Using GPAW with HSE06@PBE, we calculate the electron affinity of one candidate at a time until one of the 12 films that contain selenium comes within 0.04 eV of 4.25 eV. The structures used here had already been relaxed with another method, PBE.

The table below lists the band gap of each candidate, taken from earlier calculations.

```
candidate        crystal structure    film  band gap (eV)
Al2SeS(100)                 Pmn2_1   7.5 Å            2.0
ZnIn2Se4(101)                I-42m  10.5 Å            1.8
ZnSe(10-10)               wurtzite   7.0 Å            2.8
MgSe(110)                rock salt   7.8 Å            2.2
Cd2TeSe(11-20)                 R3m   9.1 Å            1.9
ZnCd2Se3(100)                I-4m2   4.3 Å            2.8
Cd4Se3S(010)                    Cm   6.5 Å            2.5
ZnCd2SeS2(010)                Imm2   6.2 Å            2.4
SnPbSeS(11-20)                 R3m   4.3 Å            2.0
AgSbTeSe(11-20)               P3m1   4.2 Å            2.4
Bi2Se3(100)                   Pnma  17.5 Å            1.5
MgZnSeS(11-20)                P3m1  10.1 Å            3.4
```

We can use what is known about films that contain selenium. In earlier results, those with a larger band gap mostly had a smaller electron affinity, and we choose the next candidate accordingly. We start with Cd4Se3S(010). Its electron affinity is 3.95 eV. To bring the result up, we pick a crystal with a smaller band gap, namely MgSe(110) at 2.2 eV. The calculation gives 3.57 eV. This is a reminder that band gap is only a guide. The result for MgSe(110) went the wrong way, and the search goes on. Since we are below the target, we move to a smaller band gap. The candidate is Bi2Se3(100) (1.5 eV), and it gives 4.23 eV. That is within the tolerance, so this crystal is the one we wanted.